The question addressed is which of 16 crystals that contain niobium has a maximum zone-centre phonon frequency without LO shift of 399 cm⁻¹, within 20 cm⁻¹. The maximum zone-centre phonon frequency without LO shift is calculated one candidate at a time with PBEsol in VASP. For each candidate, the mean nearest-neighbour distance has been determined in earlier calculations. These values are collected in the table below.

| candidate | structure | mean nearest-neighbour distance (Å) |
|---|---|---|
| TiNbC | R3m | 2.1196 |
| CsNaNb2O6 | P4/mmm | 2.1728 |
| ZrNbC2 | P-3m1 | 2.2984 |
| NbNi2Si2 | I4/mmm | 2.3377 |
| KNbS2 | P6_3/mmc | 2.6345 |
| Li2NbSbO6 | R-3 | 1.9717 |
| NbPb2O4 | I4/mmm | 2.1307 |
| K2TaNbO6 | P4/mmm | 2.1571 |
| NbS | NiAs type | 2.4991 |
| NbAu2 | I4/mmm | 2.8142 |
| Nb3VC4 | Pm-3m | 2.1923 |
| NbAl2Ru | I-4m2 | 2.7534 |
| Ta2NbMo3 | P4/mmm | 2.7661 |
| KNbO3 | Amm2 | 2.0776 |
| SrNbO3 | cubic perovskite | 2.1755 |
| NbCu | P4/mmm | 2.7384 |

The selection is guided by a trend seen in earlier results for crystals that contain niobium: where the mean nearest-neighbour distance is larger, the maximum zone-centre phonon frequency without LO shift is mostly lower. A first calculation was made for Nb3VC4, giving 629 cm⁻¹. That is too high, so the next candidate should have a larger mean nearest-neighbour distance: NbS, with a mean nearest-neighbour distance of 2.4991 Å. It gives 399 cm⁻¹. With this result, the crystal sought is identified, and the search is stopped.